The question addressed here is which of 10 crystals of space group F-43m has a volume per atom of 24.66 Å³, within 0.60 Å³. The volume per atom is calculated for one candidate at a time with PBEsol in VASP.

The mean atomic mass of each candidate is already known and is listed in the following table.

| candidate | mean atomic mass (u) |
|---|---|
| CaMg4Sc | 30.4 |
| CaHfSnPbO6 | 64.0 |
| AlCuAgPt | 98.4 |
| KSrZrNbO6 | 40.7 |
| LuCu5 | 82.1 |
| Mn5ZnO8 | 33.4 |
| AlNiRu2 | 72.0 |
| MgAl4CuO8 | 23.1 |
| ZrHfFe4 | 82.2 |
| Ta4AlTe4Se4 | 121.3 |

Earlier results for crystals of space group F-43m show that those with a higher mean atomic mass mostly have a larger volume per atom, and this tendency guides the choice of candidates.

1. The search begins with Mn5ZnO8, for which the calculation gives 9.73 Å³.
2. As the result is too low, Ta4AlTe4Se4 is chosen next, its mean atomic mass of 121.3 u being higher. It produces 24.60 Å³.

Accordingly, this is the crystal sought, and no further candidates need to be examined.